The search covers 12 crystals that contain lutetium, looking for an effective electron mass of 0.542 mₑ within 0.060 mₑ. I calculated the effective electron mass for one candidate at a time, with PBE in FLEUR MaX-R8.1.

From earlier calculations, the minimum direct gap of each candidate is already known:

```
candidate        minimum direct gap (eV)
LuY3O6 (R3)                         4.50
KLuS2 (R-3m)                        3.18
LuYO3 (P3m1)                        4.18
Lu2AlGaO6 (R3)                      4.17
LaLuAl2O6 (R32)                     4.94
LuScO3 (R32)                        4.37
La2LuYO6 (P3m1)                     4.22
LuScO3 (P3m1)                       3.91
LuGaO3 (R32)                        2.88
LuInO3 (R32)                        2.33
LuYO3 (R32)                         4.32
LaLuSc2O6 (R32)                     3.79
```

Among crystals that contain lutetium, a larger minimum direct gap has mostly gone with a larger effective electron mass in earlier results. I used that to guide the choice. Starting with La2LuYO6, the calculated effective electron mass is 1.113 mₑ. That is too high, so the next candidate should have a smaller minimum direct gap: LaLuSc2O6, with a minimum direct gap of 3.79 eV. It gives 0.697 mₑ. This is more than the target, which points toward a smaller minimum direct gap. LuGaO3, with 2.88 eV, gives 0.304 mₑ. A linear estimate from the last two runs gives a minimum direct gap of roughly 3.43 eV. The nearest crystal still available is KLuS2 (3.18 eV), with a result of 0.537 mₑ. This crystal is the answer, since its result is within the tolerance of the target.